**AlB2N3 (I-4m2): locating the share of N replaced by P that yields a chosen density**

For AlB2N3 (I-4m2), the share of N replaced by P is sought at which the density equals 3.19 g/cm³ to within 0.04 g/cm³. The density is calculated with r2SCAN using VASP 6.6.1. Calculations could be carried out only at the following settings: 0, 16.7, 50, 83.3 and 100 %.

Starting at 16.7 %, the calculation yielded 3.29 g/cm³.

The value exceeds the target, and one run alone does not indicate the direction. A second run at 83.3 % gave 2.83 g/cm³.

The runs at 16.7 % and 83.3 % fall on either side of the target. The next calculation, at 50 %, gave 3.07 g/cm³.

No available setting gives a result within the tolerance. The two settings on either side of the target of 3.19 g/cm³ are 16.7 % and 50 %, and the closer of them is 16.7 %, which gave 3.29 g/cm³. Linear interpolation between their results indicates a setting of about 32 %.